This search concerns PdTe (NiAs type). We want the strain along [0001] under uniaxial stress at which its basal-plane product of resistivity and mean free path is 11.4 ×10⁻¹⁶ Ω m², within 0.1 ×10⁻¹⁶ Ω m². All runs use r2SCAN in the unnamed code. Pick the setting from this list: -3.6, -2.4, -1.2 and 0 %. Other values cannot be run.

The search starts at 0 %, with a result of 13.2 ×10⁻¹⁶ Ω m². Our first run took an end setting. The value came out too high. So we can only move in one direction. We try -2.4 % and get 11.7 ×10⁻¹⁶ Ω m². The step helped, but not enough. The next run is further on, at -3.6 %. It gives 11.4 ×10⁻¹⁶ Ω m². This lies within the tolerance. The search took three runs.